Problem: determine the biaxial strain in the (0001) plane that gives PdTe2 (CdI2 type) a maximum zone-centre phonon frequency without LO shift of 179.2 cm⁻¹ ± 0.5 cm⁻¹. Method: PBE, as run in VASP 6.6.1. For this question, the available settings are -2, -1, 0 and +1 % only.

At 0 %, the starting point, the result is 173.8 cm⁻¹.
With the value below the target and no trend yet known, the next run is at -2 %. It yields 179.4 cm⁻¹.
Since this value is within the tolerance, no further run is needed. In total, the search took two runs.